The aim is to find the pressure at which the minimum direct gap of ZrTi2Pb3O9 (Cmm2) reaches 2.64 eV, within 0.02 eV. Calculations with PBE in CP2K 2026.2 answer this. Only the settings 0, 2.5, 5 and 7.5 GPa are accessible in the calculations.

Starting at 0 GPa, the calculation returns 2.88 eV. The first run was made at an extreme setting. Its result was too high. This left only the settings on one side as candidates. The next choice was 5 GPa, which gave 2.50 eV.

A straight line through the last two runs reaches the target at about 3.2 GPa. The nearest available setting is 2.5 GPa, which gives 2.65 eV. The result meets the target of 2.64 eV within the tolerance. No further run is needed, and the search ends after three runs.